A search among crystals of space group P4/mmm for a prescribed entropy at 298 K

Which of 8 crystals of space group P4/mmm has an entropy at 298 K of 34 J/(K·mol of atoms), within 1 J/(K·mol of atoms)? The candidates are calculated one by one with PET-OMAD-S in UPET. The following table lists the volume per atom of the candidates, taken from earlier calculations.

\begin{tabular}{lr}
\hline
candidate & volume per atom (Å³) \\
\hline
K2BrCl & 32.901 \\
ScAl2In & 18.528 \\
CoRuSi2 & 11.378 \\
ScAlRh2 & 14.541 \\
VPt & 13.751 \\
ZrTaC2 & 11.705 \\
ZnAlRh2 & 13.079 \\
LaSn2Pb & 27.594 \\
\hline
\end{tabular}

Within crystals of space group P4/mmm, earlier results show a higher entropy at 298 K mostly accompanying a larger volume per atom, which guides the selection.

The search begins with CoRuSi2, which gives 26 J/(K·mol of atoms).

Since the value is too low, a candidate with a larger volume per atom follows, namely ScAl2In with 18.528 Å³. The calculation gives 30 J/(K·mol of atoms).

A straight line through the last two results puts the target at a volume per atom of about 25.678 Å³. Of those left, LaSn2Pb comes nearest (27.594 Å³), and it gives 52 J/(K·mol of atoms).

The search ends here without a match. Taken together with the guiding rule, the results so far place the volume per atom of the wanted crystal between 18.528 Å³ and 27.594 Å³, yet none of the untried candidates falls in this interval. The closest result, obtained after three runs, was that of ScAl2In, at 30 J/(K·mol of atoms).